# Locating the thickness of a film with (110) faces at which GaAs (zinc blende) reaches a target minimum direct gap

This section describes a search: at which thickness of a film with (110) faces does the minimum direct gap of GaAs (zinc blende) come to 1.1 eV, within 0.1 eV? The calculations were done with PBE, using the unnamed plane-wave code. The choice is limited to 4.1, 8.1, 12.2 and 16.3 Å. Runs at other settings are not possible.

The search begins at 16.3 Å, with a result of 0.7 eV. Because the first run already sat at the end of the range and came out too low, every remaining setting lies on one side of it. We therefore continued with 8.1 Å and obtained 1.2 eV. This meets the target of 1.1 eV within the tolerance, so no further runs are needed.